This memo describes a search among 11 crystals that contain zirconium for a crystal whose density of states near the Fermi level is 0.968 states/eV per atom, within 0.030 states/eV per atom. Each candidate is calculated in turn with BLYP in SIESTA 5.4.2. Before these calculations, the structures were relaxed with PBEsol.

Each candidate's mean atomic mass is already available and is shown in the table below.

\begin{tabular}{lrr}
\hline
candidate & structure & mean atomic mass (u) \\
\hline
ZrAl3 & I4/mmm & 43.0 \\
ZrHfN2 & P-6m2 & 74.4 \\
ZrW3Si4 & Pmm2 & 94.4 \\
ZrHfVO6 & P3m1 & 46.3 \\
Zr7V & P-6m2 & 86.2 \\
ZrTi2TaSi4 & Pmmm & 60.0 \\
Zr2VRu3Si3 & Amm2 & 69.0 \\
Zr2Ti3N5 & R-3m & 39.6 \\
ZrNb2Re & P2/m & 115.8 \\
ZrTi4N5 & C2/m & 35.3 \\
ZrMoN2 & P-6m2 & 53.8 \\
\hline
\end{tabular}

Since earlier results for crystals that contain zirconium mostly pair a higher mean atomic mass with a higher density of states near the Fermi level, the mean atomic mass of each candidate serves as a guide to its density of states near the Fermi level.

A first calculation for Zr2Ti3N5 gives a density of states near the Fermi level of 0.401 states/eV per atom. Since the value is too low, the next choice is ZrW3Si4, with a higher mean atomic mass of 94.4 u. The result is 0.421 states/eV per atom. That is too low. A candidate with a higher mean atomic mass is needed, so ZrNb2Re (115.8 u) comes next and gives 0.956 states/eV per atom. The result lies within the tolerance, which makes this the crystal the search set out to find.